A crystal is sought among 11 films with (11-20) faces whose surface energy lies within 0.08 J/m² of 1.15 J/m². The candidates are calculated in turn with PBEsol, run in Quantum ESPRESSO 7.5.

The table below gives the mean nearest-neighbour distance of every candidate, taken from earlier calculations.

```
candidate        crystal structure    film  mean nearest-neighbour distance (Å)
Zn2TeSe(11-20)                P3m1  10.3 Å                                2.454
WSiC2(11-20)                  P3m1   6.2 Å                                1.880
ScZnInO4(11-20)                R3m   6.8 Å                                1.971
CoNiSbAs(11-20)               P3m1   5.6 Å                                2.338
CdPbTe2(11-20)                R-3m   8.8 Å                                2.863
GaInO3(11-20)                  R3c   5.3 Å                                1.954
LaNi2Si(11-20)                R-3m   8.0 Å                                2.447
Al2Ni(11-20)             CdI2 type   5.6 Å                                2.362
InAuTe2(11-20)                 R3m   6.8 Å                                2.711
WMo2N3(11-20)                P-6m2   4.3 Å                                2.067
Hg2SeS(11-20)                 P3m1   4.3 Å                                2.462
```

For films with (11-20) faces, earlier results suggest that a larger mean nearest-neighbour distance usually comes with a lower surface energy, so the choice follows that trend. The calculation for CdPbTe2(11-20), the first candidate, gives a surface energy of 0.30 J/m². The result is below the target. The next candidate should have a smaller mean nearest-neighbour distance, and Hg2SeS(11-20) (mean nearest-neighbour distance 2.462 Å) gives 0.14 J/m². Against the rule of thumb, Hg2SeS(11-20) lies further from the target than the previous candidate. Factors other than the mean nearest-neighbour distance also play a part. The search continues. A candidate with a smaller mean nearest-neighbour distance should bring the value up. The next one is ScZnInO4(11-20), whose mean nearest-neighbour distance is 1.971 Å, and it gives 1.10 J/m². The search ends here after three runs: this crystal meets the target.